## Pressure required for a target volume per atom in TaNbO5 (Pm)

Calculations with PET-OMAD-S in UPET 0.3.1 determine the pressure at which TaNbO5 (Pm) has a volume per atom of 13.319 Å³, to within 0.080 Å³. The available settings are limited to 0, 2.5, 5 and 10 GPa.

Run 1 at 0 GPa yields 13.773 Å³. The value is too high. Since pressure lowers the volume per atom, the next setting is 5 GPa, which gives 13.375 Å³. The target is 13.319 Å³, and this result is within tolerance. The search ends after two runs.